Finding a target density among crystals that contain nitrogen

We are looking for a crystal among 9 crystals that contain nitrogen whose density is 3.5 g/cm³, give or take 0.1 g/cm³. Each candidate is calculated separately with PET-MAD-S 1.6 in UPET 0.3.1.

The table below lists the mean atomic mass of each candidate, which is already known.

| candidate | structure | mean atomic mass (u) |
|---|---|---|
| YScN2 | C2/m | 40.5 |
| GaIn2Sb2N | P3m1 | 92.8 |
| GaB4Sb2N3 | R3m | 39.9 |
| Al7InN8 | P4/mmm | 26.0 |
| WMoN | I4_1md | 97.9 |
| Y3Ga2InN6 | Cm | 50.4 |
| HfSi4PbN8 | R3m | 43.6 |
| CN | Pnnm | 13.0 |
| Sc2AlInN4 | C2/m | 36.0 |

For crystals that contain nitrogen, earlier results suggest that the mean atomic mass and the density rise together: a higher mean atomic mass mostly means a higher density. The choice of candidate follows this rule.

For Al7InN8, the first crystal we try, the result is 4.8 g/cm³. We are above the target. The next crystal, CN, has a lower mean atomic mass (13.0 u) and gives 3.5 g/cm³. That matches the target within the tolerance, and the search ends with this crystal.